# Searching indium-doped crystals for a given change in volume per atom

Using VASP with PBEsol, the change in volume per atom is calculated for one of 11 indium-doped crystals after another, until one comes within 0.2 % of 1.0 %.

From earlier calculations, the candidates have the following values of distance to the site's neighbours.

| candidate | crystal structure | defect | mean distance to neighbours (Å) |
|---|---|---|---|
| Li3Pb | Fm-3m | In-doped, cell of 32 atoms | 2.8837 |
| Mg3Zn3Se5O | R3 | In-doped, cell of 24 atoms | 2.3480 |
| Ba2CoWO6 | Fm-3m | In-doped, cell of 40 atoms | 2.1107 |
| ZnAl2O4 | Cmcm | In-doped, cell of 42 atoms | 2.2553 |
| AlFe3 | Fm-3m | In-doped, cell of 32 atoms | 2.5420 |
| KAlSiO4 | P6_3 | In-doped, cell of 42 atoms | 2.0126 |
| MgZn2CdS4 | P3m1 | In-doped, cell of 32 atoms | 2.5455 |
| Ni2BiAs | P-6m2 | In-doped, cell of 32 atoms | 2.5841 |
| CsCdBr3 | P6_3/mmc | In-doped, cell of 30 atoms | 2.8749 |
| Si3N4 | P6_3/m | In-doped, cell of 28 atoms | 2.0199 |
| K2MoCl6 | Fm-3m | In-doped, cell of 36 atoms | 2.5068 |

The choice here is guided by earlier results for indium-doped crystals, where a larger distance to the site's neighbours has mostly come with a smaller change in volume per atom.

The first candidate is In-doped KAlSiO4, and its change in volume per atom comes out as 4.7 %.

Since the result is above the target, a crystal with a larger distance to the site's neighbours comes next. In-doped MgZn2CdS4, at 2.5455 Å, gives 1.1 %.

That matches 1.0 % within the tolerance, so this crystal is the one sought, found after two runs.